At which pressure does the mean nearest-neighbour distance of La2WS6 (R-3) reach 2.481 Å, within 0.001 Å? I answer this with optB88-vdW calculations in CP2K. Only the following settings can be used for a run: 0, 1.5, 3 and 4.5 GPa.

I start at 0 GPa, which gives 2.494 Å. So far the result has been too high. Pressure usually brings the atoms closer together, which is why I chose 1.5 GPa for the next run. The result was 2.487 Å.

A linear estimate from the last two runs puts the target near 2.8 GPa, so I run at 3 GPa, the closest setting available. It gives 2.481 Å. This result is close enough to the target of 2.481 Å, and I end the search after three runs.